To find a crystal with an effective electron mass of 0.559 mₑ, within 0.020 mₑ, candidates from a set of 11 crystals of space group Pm are calculated one by one. The calculations use PBEsol in VASP.

Earlier calculations give the band gap for every candidate, as shown in the following table.

\begin{tabular}{lr}
\hline
candidate & band gap (eV) \\
\hline
Sc3AlGa4As8 & 0.734 \\
Mg3Al2Si3N8 & 2.630 \\
AlGa2In5P8 & 0.859 \\
Cd6TeSe3S2 & 0.313 \\
TaNbP2O8 & 1.659 \\
MgZn7Se8 & 1.356 \\
BaCaHf2O6 & 3.421 \\
ScAl4Ga2InO12 & 2.895 \\
Cd6Te3Se2S & 0.374 \\
MgGa2In2CdO8 & 1.222 \\
Sc3Ga3In2N8 & 1.317 \\
\hline
\end{tabular}

For crystals of space group Pm, the band gap and the effective electron mass have mostly risen together in earlier results. Those with a larger band gap tend to have a larger effective electron mass, and this guides the choice. The search begins with MgZn7Se8, which gives 0.104 mₑ. The last result is too low, so a crystal with a larger band gap is next: Mg3Al2Si3N8, whose band gap is 2.630 eV. It gives 0.374 mₑ. To bring the result up, the search picks a crystal with a larger band gap: ScAl4Ga2InO12 (2.895 eV). It gives 0.356 mₑ. Contrary to the rule of thumb, ScAl4Ga2InO12 moved the result away from the target. The band gap alone does not decide the outcome, and the search goes on. To bring the result up, the search picks a crystal with a larger band gap: BaCaHf2O6 (3.421 eV). It gives 0.546 mₑ. It matches the target of 0.559 mₑ, so the search ends here.